## Search for the share of In replaced by Al that gives GaIn3As3P (Pm) a target lattice parameter c

At which share of In replaced by Al does GaIn3As3P (Pm) have a lattice parameter c of 15.9261 Å? A deviation of up to 0.0400 Å is accepted. The search uses PBEsol calculations run in VASP. Only the settings 0, 33.3, 50, 83.3 and 100 % are available for runs.

At 33.3 %, the first run gives 16.4715 Å. The value is too high. A single run cannot show the direction. So a second run is made at 83.3 %, giving 16.0579 Å. Drawing a straight line through the last two runs puts the target at about 99 %. The run is made at 100 %, as close as possible. It gives 15.9067 Å. The target of 15.9261 Å is met within the tolerance. The search stops here.